## The strain along [11-20] under uniaxial stress at which SrMgS2 (R-3m) reaches a target minimum direct gap

The aim here is to find the strain along [11-20] under uniaxial stress that gives SrMgS2 (R-3m) a minimum direct gap of 2.905 eV within 0.006 eV. All calculations were done with WC in FLEUR. Prior to these calculations, the crystal structures were relaxed with PBE. Only -1, 0, +1 and +2 % can be used as settings.

I started at +2 %, which gives 2.806 eV. The value from the first run, taken at an end of the range, was too low. The settings left to try all lie on the same side of it. Of these, +1 % is next, with a result of 2.852 eV.

Drawing a straight line through the two most recent results puts the target at roughly -0.2 %. The nearest setting I can use is 0 %. It gives 2.892 eV. That moved the result toward the target without reaching it, so the next run was further along, at -1 %. It yields 2.924 eV. The neighbouring settings -1 % and 0 % give results on either side of the target of 2.905 eV, and no setting between them is available. Neither result lies within the tolerance. The closest is 0 %, with 2.892 eV, and a straight line through both results meets the target near -0.4 %.